This search asks which strain along [100] under uniaxial stress gives Ge4TeSe2S (Pm) a band gap of 0.57 eV, to within 0.01 eV. Each step is a rev-vdW-DF2 calculation in Quantum ESPRESSO 7.5. Only the settings -2, -1, 0, +1 and +2 % are available for calculation.

We start at 0 % and obtain 0.66 eV. We are above the target but cannot yet tell which way to move, so the next run uses −2 % and returns 0.58 eV. That meets the target of 0.57 eV within the tolerance, so no further runs are needed.